Progress on finding the biaxial strain in the (001) plane that gives Nb3AsP2 (C2) the wanted mean nearest-neighbour distance

Our aim was to locate the biaxial strain in the (001) plane at which Nb3AsP2 (C2) has a mean nearest-neighbour distance of 2.549 Å, allowing a deviation of 0.001 Å, and we did this through a series of r2SCAN calculations in VASP. The set of settings we were able to run comprises -1.6, -0.8, 0, +0.8 and +1.6 % and nothing else.

Our starting point was 0 %, where the calculation gave 2.543 Å. Since stretching a crystal usually moves its atoms apart, and the value found so far was too low, the search shifted to +1.6 %, where the result was 2.551 Å. The results at 0 % and +1.6 % lie on either side of the target, so we continued at +0.8 %, between them, obtaining 2.549 Å. The run at +0.8 % gave 2.549 Å, which satisfies the target of 2.549 Å. In total the search took three runs.